The task was to find which of 13 crystals of space group Cm had a mean nearest-neighbour distance of 2.36 Å, within 0.03 Å. The mean nearest-neighbour distance was calculated with rev-vdW-DF2 in CP2K 2026.2 for one candidate at a time.

The known mean atomic mass of the candidates is listed in the next table.

| candidate | mean atomic mass (u) |
|---|---|
| Si8GeC3 | 27.78 |
| GaGe2SbTe5 | 108.30 |
| SnSeS | 76.58 |
| ZrHfTiTe2Se4 | 98.74 |
| TaVN | 81.97 |
| AlIn2Sb3 | 103.65 |
| Ga5Sb2As3 | 81.69 |
| AlGaW2S8 | 60.07 |
| Sc2Sb2Te3Se3 | 95.31 |
| InSbTe2Se | 114.15 |
| HfSeS | 96.51 |
| SbAsTe2Se | 106.17 |
| Si3SnC2 | 37.83 |

The choice was guided by earlier results for crystals of space group Cm, in which a higher mean atomic mass was mostly found together with a larger mean nearest-neighbour distance. First, InSbTe2Se was calculated, giving a mean nearest-neighbour distance of 2.82 Å. The value was too high. The next candidate therefore had a lower mean atomic mass: SnSeS, with 76.58 u, which gave 2.68 Å. This was too high, so a crystal with a lower mean atomic mass was chosen next: AlGaW2S8, whose mean atomic mass was 60.07 u. It gave 2.34 Å. The result was within the tolerance, so this crystal was the one looked for.